This search looks for the shear strain between [001] and [110] that brings the mean nearest-neighbour distance of K2Te (antifluorite) to 3.429 Å (tolerance 0.003 Å). Calculations use LDA in CP2K 2026.2. The available settings are limited to 0, +2.25, +4.5 and +6.75 %, and the answer must be sought among these.

At 0 % the first run comes out at 3.447 Å. Since the first run already used an extreme setting and its value was too high, the search can only move one way. +4.5 % is next and gives 3.410 Å. From a straight line through the two latest results, the target should be near +2.2 %. At +2.25 %, the closest option, the result is 3.428 Å. This falls within the tolerance of the target, and the search ends after three runs.